The aim is to identify, from 12 crystals that contain antimony, a crystal whose effective hole mass equals 1.221 mₑ with a tolerance of 0.040 mₑ. Candidates are calculated one after another with r2SCAN in VASP 6.6.1.

For each candidate, the minimum direct gap is already available from earlier calculations and is reported below.

```
candidate      structure  minimum direct gap (eV)
TiNbSbO6             P-1                     2.57
CaMg2SbN          P4/mmm                     0.46
Al4Sb2AsP             Pm                     0.84
AlIn3Sb2As2           C2                     0.49
Al3Ga3Sb2As3P         Cm                     1.48
Ga8Sb2As3P3           Pm                     0.48
Y3Au3Sb4           I-43d                     0.89
Sr3Sb4              Fdd2                     0.70
Al2GaInSb4           R3m                     0.36
Ta2SbAsO8             P1                     2.98
In4SbAsP2          I-42m                     0.32
B3SbAsP             Imm2                     0.68
```

Previous results for crystals that contain antimony reveal a positive correlation: those with a larger minimum direct gap mostly exhibit a larger effective hole mass. This informs the order of evaluation.

The search starts with AlIn3Sb2As2, yielding 0.084 mₑ.

Since the result lies below the target, the next candidate should have a larger minimum direct gap. The choice is Ta2SbAsO8 (2.98 eV), giving 1.217 mₑ.

The target is reproduced within the tolerance, and this crystal is accordingly selected.